A sequence of runs with LDA in SIESTA is carried out to identify the biaxial strain in the (001) plane at which the strain normal to the plane of In3Ag (I4/mmm) equals 2.6 % within 0.2 %. The settings considered here are restricted to -2, -1, +1 and +2 %.

The search is begun at +1 %, where −0.9 % is found. It is known that a crystal that is stretched in a plane usually gets thinner across it. With the current value too low, the calculation was therefore repeated at −1 %, which yielded 1.0 %.

A straight line through the last two runs reaches the target at about −2.7 %. The nearest available setting, −2 %, gives 2.6 %. The target is thus reached within the tolerance, and the search was completed after three runs.